## Finding a crystal with a target density among crystals of space group Pm-3m

Among 16 crystals of space group Pm-3m, which has a density of 17.09 g/cm³, within 0.30 g/cm³? To find out, we calculated the density of one candidate at a time with r2SCAN in the unnamed code. We list below the mean atomic mass of all candidates, which is known beforehand.

| candidate | mean atomic mass (u) |
|---|---|
| Na3HSe | 29.79 |
| Mg3SiO | 23.40 |
| Cd | 112.41 |
| Mo | 95.95 |
| Rh | 102.91 |
| Ag | 107.87 |
| Ni | 58.69 |
| Sr3BiN | 97.17 |
| Al | 26.98 |
| Lu | 174.97 |
| Ba | 137.33 |
| Na3TeH | 39.52 |
| As | 74.92 |
| W | 183.84 |
| Ru | 101.07 |
| Mn3SbN | 60.12 |

Earlier results for crystals of space group Pm-3m show that those with a higher mean atomic mass mostly have a higher density. We use this to guide the choice of candidates.

1. Starting with Mg3SiO, we obtain a density of 2.65 g/cm³.
2. Since the result is too low, we moved to a higher mean atomic mass and calculated W (183.84 u), obtaining 16.90 g/cm³.

This crystal satisfies the target of 17.09 g/cm³, which ends the search.